We look among 13 crystals of four elements for one with a formation energy of -3.311 eV/atom, to within 0.100 eV/atom. Each candidate is calculated separately with PBEsol in CP2K. The mean nearest-neighbour distances of the candidates, known from earlier calculations, are as follows:

```
candidate,mean nearest-neighbour distance (Å)
Ca2ZrHfO6 (I4/m),2.1357
Ir3RuSi3Ge (R3),2.4965
Sr2TiSnO6 (P4/mmm),2.1329
Hf6Al2CN (C2/m),2.3664
SrAlSnH (P3m1),2.2098
Zr3Co2WSi3 (Amm2),2.5048
BaSrTi2O6 (P4/mmm),2.1279
ZrTiGe2O6 (Pmm2),1.9577
GeBiSbTe4 (I-4m2),3.0203
BaPd2GeP (P4mm),2.7070
ZrTiMo2Si4 (Pmm2),2.5789
ZrSiSnC (P3m1),2.2906
Al3GaAs2P2 (Fmm2),2.4107
```

Among crystals of four elements, a larger mean nearest-neighbour distance has mostly gone with a higher formation energy in earlier results, and this guides which candidate to try next.

1. Starting with GeBiSbTe4, we obtain -0.010 eV/atom.
2. Too high. We move to a crystal with a smaller mean nearest-neighbour distance, namely ZrSiSnC (2.2906 Å), which gives 0.642 eV/atom.
3. ZrSiSnC did not follow the rule of thumb and moved the result away from the target. We continue, keeping in mind that mean nearest-neighbour distance is not the whole story. To bring the value down toward the target, we try a smaller mean nearest-neighbour distance. BaSrTi2O6, at 2.1279 Å, gives -3.247 eV/atom.

That result is within the tolerance, so this crystal is the one sought.